## Crystals that contain magnesium with a given effective electron mass

Which of 14 crystals that contain magnesium has an effective electron mass of 0.506 mₑ, within 0.020 mₑ? The effective electron mass is calculated for one candidate at a time with PBEsol in Quantum ESPRESSO 7.5.

Earlier calculations give the following band gaps for the candidates.

| candidate | structure | band gap (eV) |
|---|---|---|
| Mg2Ag2CS | P4mm | 0.36 |
| MgCdO2 | R3m | 0.73 |
| MgF2 | P3_121 | 6.51 |
| Mg4GaCuO6 | P2/m | 0.51 |
| Mg2GeO4 | spinel | 3.24 |
| MgZn3Se4 | P3m1 | 1.42 |
| MgZn2CdO4 | P1 | 0.75 |
| Mg4ZnO5 | C2/m | 3.49 |
| Mg3ZnS4 | R-3m | 1.69 |
| Mg3BeTe4 | P-43m | 2.37 |
| MgCd4Se4S | Imm2 | 0.80 |
| MgZnSiSnO6 | R3 | 2.59 |
| MgCd3Se2S2 | Cmm2 | 1.15 |
| Mg2ZnCd5O8 | Cm | 0.43 |

For crystals that contain magnesium, earlier results indicate that the effective electron mass mostly rises with the band gap: a larger band gap usually means a larger effective electron mass. This informs the selection. Calculation begins with MgCd3Se2S2, whose effective electron mass is 0.124 mₑ. Too low, so the search turns to a larger band gap, choosing Mg4ZnO5 (3.49 eV), which gives 0.324 mₑ. To raise the result, MgF2, with a larger band gap of 6.51 eV, is calculated next: 0.693 mₑ. The results so far and the search rule place the sought crystal at a band gap between 3.49 eV and 6.51 eV, but none of the remaining candidates falls in this range. The closest result, 0.324 mₑ, was obtained for Mg4ZnO5.